### Finding a crystal with a chosen minimum optical phonon frequency among crystals of three elements

We search 10 crystals of three elements for a minimum optical phonon frequency of 22 cm⁻¹. The tolerance is 2 cm⁻¹. Candidates are calculated one at a time with Stillinger-Weber in LAMMPS. The bulk modulus of every candidate is known from earlier calculations. Here they are.

| candidate | structure | bulk modulus (GPa) |
|---|---|---|
| Hg4Se3S | P-4m2 | 55.30 |
| Cd5HgTe6 | P3m1 | 42.57 |
| Zn3TeSe2 | Imm2 | 74.61 |
| ZnHg2Te3 | Imm2 | 45.29 |
| Hg2TeS | P3m1 | 50.61 |
| Zn2CdTe3 | Cm | 52.37 |
| ZnHg4Se5 | R3m | 54.63 |
| CdHg2Se3 | Imm2 | 52.24 |
| CdHgS2 | Pmn2_1 | 64.66 |
| ZnHg3Te4 | P-4m2 | 44.80 |

Earlier results on crystals of three elements help here. Where the bulk modulus is higher, the minimum optical phonon frequency is mostly higher. The next candidate is chosen on this basis.

1. We start with Hg4Se3S. The result is 44 cm⁻¹.
2. The result is too high. ZnHg3Te4 has a lower bulk modulus, namely 44.80 GPa. It comes out at 35 cm⁻¹.
3. Above the target, so we move to a lower bulk modulus. Cd5HgTe6 (42.57 GPa) yields 23 cm⁻¹.

Cd5HgTe6 gives 23 cm⁻¹, close enough to 22 cm⁻¹. We stop here, after three runs.